We asked at which share of Ge replaced by Sn the mean nearest-neighbour distance of Si7Ge (Cmm2) reaches 2.373 Å, to within 0.002 Å, and answered this with PBE calculations in VASP. Only the settings 0, 33.3, 66.7 and 100 % are accessible in these calculations.

Starting at 100 %, we obtain 2.401 Å.

Because the first run was made at an extreme setting and its value came out too high, the search can move in one direction only. With 33.3 %, the result is 2.374 Å.

The result falls within the tolerance, which completes the search after two runs.